We look for a density of 2.85 g/cm³, within 0.09 g/cm³, among 14 crystals that contain selenium. Each candidate is calculated separately. The method is PBE+D3(BJ), the program Quantum ESPRESSO.

The known values of the mean atomic mass are these:

```
candidate	mean atomic mass (u)
InSe (R3m)	97
In4TeSe2S (P3m1)	97
Bi2Sb2Te2Se3S (Cm)	119
Sb2TeSe2 (R-3m)	106
GeSe2 (P4_2/nmc)	77
Al2Te2Se (R-3m)	78
GaAuTeSe (R3m)	118
Sb2TeSeS (R3m)	96
GaAuSeS (Cm)	94
Cd2SeS (P3m1)	84
In6TeSe4S (Cm)	97
Ga4Au4Se7S (P3m1)	103
GaInSe2 (P-6m2)	86
Rb4SrSe2F2 (P4/mmm)	69
```

Earlier results hold a useful hint for crystals that contain selenium. Those with a higher mean atomic mass tend to have a higher density. So the mean atomic mass guides the search. First we calculate Cd2SeS. Its density is 5.22 g/cm³. Too high. We need a lower mean atomic mass, so we take GeSe2 (77 u). It gives 5.12 g/cm³. The value is above the target. Next comes Rb4SrSe2F2, whose mean atomic mass is lower at 69 u. The result is 2.80 g/cm³. So this is the crystal we were looking for.